### Finding the pressure at which GeO2 (rutile) has the desired mean nearest-neighbour distance

The aim is to find the pressure at which the mean nearest-neighbour distance of GeO2 (rutile) comes to 1.907 Å, within 0.001 Å. Calculations with vdW-DF-cx in SIESTA are used for this. The runs are restricted to the settings 0, 3, 6, 9 and 12 GPa. Intermediate values cannot be computed.

A first run is made at 0 GPa. It gives 1.911 Å. The value obtained is too high. Physically, pressure usually brings the atoms closer together. The search accordingly proceeds to 6 GPa, with a result of 1.901 Å. A linear estimate through the two latest runs gives about 2.4 GPa. The run at the nearest setting, 3 GPa, yields 1.906 Å. The result lies within the tolerance of the target value, so the search is complete after three runs.